The search covers 13 crystals of space group P-4m2. Its aim is a maximum zone-centre phonon frequency without LO shift of 659.7 cm⁻¹, within 20.0 cm⁻¹. Each step is one calculation with PET-OMat-S in UPET. Earlier calculations provide the volume per atom for all candidates. The table gives them.

| candidate | volume per atom (Å³) |
|---|---|
| Ca3Hf3Al2C2 | 20.596 |
| Hf3WO8 | 11.009 |
| TiNbAl2Co4 | 12.929 |
| MnCoPd3Pt3 | 14.805 |
| Hf4W2SiGeO16 | 12.362 |
| NiCuAg4Sn2 | 17.443 |
| BiSbO4 | 13.110 |
| HfSiC2 | 13.233 |
| In6Sb5As | 35.325 |
| KCuMoN2 | 16.615 |
| Y2MnNiPb2 | 23.423 |
| InBSb2 | 26.503 |
| Al2Co2CuIr | 15.576 |

This search draws on earlier results for crystals of space group P-4m2. In those, the maximum zone-centre phonon frequency without LO shift was mostly lower when the volume per atom was larger. The next candidate is chosen accordingly. For InBSb2, the first candidate, the maximum zone-centre phonon frequency without LO shift is 468.5 cm⁻¹. The value is too low. The search moves to a smaller volume per atom. For Ca3Hf3Al2C2, with 20.596 Å³, the result is 580.9 cm⁻¹. The linear estimate from the last two results is a volume per atom of roughly 16.455 Å³. KCuMoN2, with 16.615 Å³, is the closest of those left, and its result is 464.7 cm⁻¹. The result for KCuMoN2 moved away from the target. This runs against the rule of thumb. So the volume per atom is not all that counts. The search goes on. A result that is too low calls for a smaller volume per atom. The candidate Hf3WO8 has 11.009 Å³. It yields 656.7 cm⁻¹. This crystal is the one that was looked for.